Using LDA in VASP, we calculate the maximum zone-centre phonon frequency without LO shift of candidates from a set of 9 crystals that contain lanthanum, one at a time, until one lies within 20.0 cm⁻¹ of 264.9 cm⁻¹. For each candidate, the mean nearest-neighbour distance is known from previous calculations:

| candidate | structure | mean nearest-neighbour distance (Å) |
|---|---|---|
| LaCuO2 | R-3m | 1.9327 |
| LaS | rock salt | 2.8853 |
| LaTi3B | Pm-3m | 2.3828 |
| LaLuO3 | P3m1 | 2.2383 |
| LaAg | CsCl type | 3.2104 |
| LaAl2BiO6 | R32 | 1.9926 |
| LaInCu2 | Heusler | 2.9032 |
| LaAsO4 | I4_1/amd | 1.8199 |
| LaYO3 | P-3m1 | 2.3197 |

Earlier results for crystals that contain lanthanum show that those with a larger mean nearest-neighbour distance mostly have a lower maximum zone-centre phonon frequency without LO shift. We use this to guide the choice.

1. First we calculate LaAsO4 and get 848.3 cm⁻¹.
2. Too high. We pick LaInCu2, whose mean nearest-neighbour distance is larger at 2.9032 Å, and obtain 157.9 cm⁻¹.
3. A straight line through the last two results puts the target at a mean nearest-neighbour distance of about 2.7353 Å. Among the remaining candidates, LaS comes nearest (2.8853 Å), and it gives 275.4 cm⁻¹.

With this result, the crystal we were after has been found.